**A search among crystals that contain hafnium for a prescribed Young's modulus**

For 13 crystals that contain hafnium, the Young's modulus is computed candidate by candidate with MACE-MPA-0 in MACE 0.3.16 until one reaches 300 GPa within 5 GPa. Previously calculated volumes per atom for all candidates are as follows.

```
candidate	structure	volume per atom (Å³)
HfWSi	I4mm	16.469
HfV2O6	P-3m1	9.851
HfNbNi6	P-6m2	12.671
HfGeSn2O8	P2/m	11.899
HfVN2	P3m1	10.260
Zr2HfMoN4	Cm	11.874
Ba3HfNb2O9	P4/mmm	14.519
HfMoP2	P-3m1	15.658
Ba2HfRuO6	Fm-3m	14.091
Hf2CrCN2	I4/mmm	10.762
ZrHfTi2Mo2N6	Pm	10.720
Hf2TiNbSi4	Pmmm	16.484
ZrHfGe2O8	I-4	10.715
```

Earlier results for crystals that contain hafnium show that a larger volume per atom mostly accompanies a lower Young's modulus. This trend guides the choice of candidates.

The search starts with Ba3HfNb2O9: 201 GPa. The value falls short of the target. HfVN2, whose volume per atom is smaller at 10.260 Å³, is calculated next. It gives 301 GPa. The crystal therefore matches the target of 300 GPa within tolerance, after two runs.